The mean nearest-neighbour distance of AlRu (CsCl type) was to be brought to 2.54 Å, within 0.01 Å, by choice of the shear strain between [001] and [110]. The runs used HSE06 in the unnamed code. The set of settings was fixed in advance at 0, +1.5, +3 and +4.5 %, so runs could be made at these values only.

The first run, at 0 %, gave 2.57 Å. After the first run at an extreme setting gave a value that was too high, the search was limited to settings on one side. The result for +1.5 % was 2.56 Å. The last two runs, joined by a straight line, met the target near +4.5 %. The next run used +4.5 %, as near as was available, and gave 2.52 Å. A straight line through the last two runs reached the target at about +3.0 %. The nearest setting available, +3 %, gave 2.54 Å. This was within the tolerance, and the search ended after four runs.

The runs were made in the following order.

```
strain (%)	mean nearest-neighbour distance (Å)
0	2.57
1.5	2.56
4.5	2.52
3	2.54
```